## Finding the biaxial strain in the (001) plane that gives HfSi2SnO8 (Pm) a target minimum direct gap

The aim here is to find the biaxial strain in the (001) plane at which HfSi2SnO8 (Pm) has a minimum direct gap of 4.269 eV, within 0.005 eV, using HSE06@PBE calculations in GPAW. All structures were first relaxed with PBEsol and then used unchanged in the calculations. Only the settings 0, +1, +2 and +3 % are available for runs in this workflow.

The first run, at 0 %, gives 4.284 eV. The first run used a setting at the end of the available range, and its result was too high. Only settings on one side therefore remain, and the next to try is +2 %, which gives 4.222 eV. The target is enclosed by the results at 0 % and +2 %. An intermediate setting, +1 %, returns 4.260 eV. Neither 0 % nor +1 % gives a result within the tolerance, although the target of 4.269 eV lies between their values and no setting exists between them. The best available is +1 % with 4.260 eV. By straight-line interpolation, the target would be reached at about +0.6 %.